Target: a film height of 9.07 Å for Ga2FeS4 (single layer), within 0.01 Å. The biaxial strain in its plane is varied, and each run is calculated with PBEsol in GPAW 26.7.0. Runs can be made at 0, +0.75, +1.5 and +2.25 % and at no other settings.

At +1.5 %, the first run yields 9.02 Å. The result falls short of the target, but one run cannot show the direction. A second run, at +0.75 %, yields 9.07 Å. The result is within tolerance, which ends the search after two runs.